# Screening crystals that contain nitrogen for a target band gap

Among 8 crystals that contain nitrogen, we look for one whose band gap is 1.0 eV, give or take 0.1 eV, using LDA in CP2K 2026.2 to calculate one candidate after another. The table shows the volume per atom for every candidate, taken from earlier calculations.

```
candidate         volume per atom (Å³)
Y2ScGaN4 (C2/m)                 12.080
GaB3As2N2 (Imm2)                14.972
In2SbN (P-4m2)                  23.199
Al5GaN6 (P31m)                  10.327
Sc3GaInN5 (R3m)                 10.857
AlB5Sb2N4 (Cm)                  13.463
Ga2In2As3N (Pm)                 21.366
YAl4BN6 (P3m1)                  10.470
```

Earlier results for crystals that contain nitrogen show that those with a larger volume per atom mostly have a smaller band gap. This guides the choice of the next candidate.

The search starts with Y2ScGaN4, whose band gap turns out to be 0.4 eV. The value is below the target, so the next choice is Al5GaN6, with a smaller volume per atom of 10.327 Å³, and it gives 4.1 eV. A linear estimate from the last two results points to a volume per atom near 11.796 Å³. The closest remaining candidate is Sc3GaInN5, with 10.857 Å³, and its result is 1.0 eV. This crystal meets the target, and the search stops here.